Goal: pick, from 13 crystals that contain lutetium, a crystal with an effective hole mass of 0.4 mₑ within 0.1 mₑ. The effective hole mass comes from PBEsol runs in CP2K, one candidate at a time. We relax all structures with r2SCAN before these calculations. We already know the band gap of each candidate from earlier calculations, listed here.

```
candidate   structure  band gap (eV)
LuYAl2O6        P-3m1          3.455
LuScO3           R-3c          2.883
LuScAl2O6      P2_1/c          2.936
LuScAl2S6      P2_1/c          0.839
LuScO3             R3          4.282
LuScAl2Se6     P2_1/c          0.459
Lu2TaNbO8          P2          3.500
LuYTa2O8           P2          4.029
La2Lu2N3F3         Pm          1.084
LuAlO3           R-3c          3.218
LuYIn2O6         Imm2          1.868
Lu2ScAlO6        C2/m          3.793
Lu3NbO7          Cmcm          2.659
```

Earlier results for crystals that contain lutetium show that a larger band gap mostly goes with a larger effective hole mass. This guides the choice of the next candidate.

The first candidate is LuScO3 (R-3c), with an effective hole mass of 0.8 mₑ.

Too high. The next choice is LuYIn2O6, with a smaller band gap of 1.868 eV, and it returns 1.3 mₑ.

The result for LuYIn2O6 moves away from the target, against the rule of thumb, so band gap is not the only factor. The search continues. To bring the value down, we pick a crystal with a smaller band gap, LuScAl2S6 at 0.839 eV. It gives 0.6 mₑ.

From the last two results, a linear estimate gives a band gap of about 0.545 eV. The closest candidate left is LuScAl2Se6 (0.459 eV), which gives 0.3 mₑ.

This crystal meets the target of 0.4 mₑ, so the search ends after four runs.